### Elastic constant C11 across crystals that contain calcium: looking for a match

I am searching 11 crystals that contain calcium for an elastic constant C11 of 156.53 GPa, within 6.00 GPa, calculating one candidate at a time with PET-OMAD-S in UPET 0.3.1. Listing the mean nearest-neighbour distance of each candidate, taken from calculations done before:

```
candidate          structure  mean nearest-neighbour distance (Å)
CaAgGe                 P-62m                                2.808
CaCu2SiTe4             I-42m                                2.610
CaTiO3      cubic perovskite                                2.079
CaPd5                 P6/mmm                                2.709
CaCd2P2                P-3m1                                2.668
CaGaSiH                 P3m1                                2.069
Ca2Bi                 I4/mmm                                3.232
CaPd2Si2              I4/mmm                                2.559
CaMgW2O8                 I-4                                1.891
CaCrO4              I4_1/amd                                1.763
Ca4SiIBr3              P-43m                                2.948
```

For crystals that contain calcium, earlier results suggest that when the mean nearest-neighbour distance is larger, the elastic constant C11 is mostly lower. That guides my next pick.

Candidate 1 is CaCd2P2. Result: 123.07 GPa.

That falls short, so I went to a smaller mean nearest-neighbour distance with CaCu2SiTe4 (2.610 Å): 65.50 GPa.

The result for CaCu2SiTe4 moved away from the target, against the rule of thumb, so the mean nearest-neighbour distance is not all that counts. To bring the value up I chose CaTiO3, whose mean nearest-neighbour distance of 2.079 Å is smaller. Its result is 355.01 GPa.

A straight line through the last two results puts the target at a mean nearest-neighbour distance of about 2.443 Å. Among those left, CaPd2Si2 comes nearest (2.559 Å), and it gives 159.47 GPa.

That matches 156.53 GPa within tolerance, so I have my crystal.